Progress on finding the biaxial strain in the (10-10) plane that gives SiGe (P6_3mc) the wanted maximum zone-centre phonon frequency without LO shift

Our aim was to locate the biaxial strain in the (10-10) plane at which SiGe (P6_3mc) has a maximum zone-centre phonon frequency without LO shift of 418.49 cm⁻¹, allowing a deviation of 0.40 cm⁻¹, and we did this through a series of HSE06 calculations in the unnamed plane-wave code. Our runs are restricted to -0.5, 0, +0.5 and +1 %, which means any answer must come from among these points.

A first run at 0 % yielded 420.87 cm⁻¹.

Since the value was above the target and one run alone gave no indication of direction, we tried +0.5 % next and obtained 418.66 cm⁻¹. Since this is within the tolerance, the search was complete.